Using LDA in CP2K, we search for the pressure at which the lattice parameter b of Zn3GaNi3Sb (Amm2) equals 5.2696 Å to within 0.0080 Å. Here the choice is limited: a run can be performed at 0, 4, 8 and 12 GPa, and at no other setting.

At 0 GPa, the first calculation gives a value of 5.3849 Å.

So far the result is too high. Physics tells us that pressure usually shortens the lattice parameters, and following that hint we move to 4 GPa, where the value comes out at 5.3228 Å.

If we draw a straight line through the last two results, it meets the target at roughly 7.4 GPa. We therefore run at 8 GPa, the closest setting available, and obtain 5.2730 Å.

The result therefore lies close enough to the target of 5.2696 Å, and we stop after three runs.

It is helpful to see the whole sequence at once, so the table below gives each run described above in the order in which it was carried out.

| pressure (GPa) | b (Å) |
|---|---|
| 0 | 5.3849 |
| 4 | 5.3228 |
| 8 | 5.2730 |